## Finding a target substitution energy among point defects in crystals that contain tellurium

Among 8 point defects in crystals that contain tellurium, I searched for one with a substitution energy within 0.060 eV of −0.279 eV, calculating the candidates one at a time with PBE+D3 in CP2K 2026.2. The following table shows, for every candidate, the change in volume per atom known from earlier calculations.

| candidate | crystal structure | defect | change in volume (%) |
|---|---|---|---|
| BiSbTe2Se | R3m | As-doped, cell of 35 atoms | −1.19 |
| Sn2TeSeS2 | P3m1 | Bi-doped, −0.75% biaxial strain in the (0001) plane, cell of 24 atoms | 3.56 |
| CdTe | zinc blende | Bi-doped, cell of 32 atoms | 0.35 |
| Sn2TeS3 | R-3m | Bi-doped, cell of 24 atoms | −0.57 |
| Sb2Te2S | P1 | Bi-doped, cell of 30 atoms | 1.15 |
| Sn4Te3Se2S3 | Pm | Cl-doped, cell of 24 atoms | 0.47 |
| GaAgTe2 | I-42d | Zn-doped, cell of 32 atoms | 0.29 |
| ZnSnTe2 | R3m | Hg-doped, cell of 28 atoms | 1.29 |

For point defects in crystals that contain tellurium, earlier results indicate that a larger change in volume per atom mostly goes with a smaller value of substitution energy, and I chose the candidates with this in mind.

1. For the first candidate, Hg-doped ZnSnTe2, the substitution energy is 0.665 eV.
2. The result lies above the target, so the next candidate was Bi-doped Sn2TeSeS2, with a larger change in volume per atom of 3.56 %. Its result is −0.298 eV.

This is the crystal sought, with a value that matches −0.279 eV within the tolerance.